Using PBE in VASP 6.6.1, we search for the share of Zn replaced by Cd at which the formation energy of MgZn5O6 (P3m1) equals −1.539 eV/atom, give or take 0.020 eV/atom. Since calculations could be done at 0, 20, 60, 80 and 100 % only, the question must be answered among these values.

The search opens with a run at 80 %, which gives −1.312 eV/atom. The value is above the target. With only one point we cannot tell the direction, so we try 100 % as well, which gives −1.257 eV/atom. Since the result moved away from the target, we switch to 60 % on the other side and find −1.379 eV/atom.

From a straight line through the two latest points, the target should lie at roughly 8 %. A run at 0 %, the nearest setting to this, yields −1.643 eV/atom. Drawing a straight line through the last two results, we expect the target near 24 %. We therefore run at 20 %, the closest available setting, and obtain −1.546 eV/atom. We have thus reached −1.539 eV/atom within the tolerance, and the search finishes here.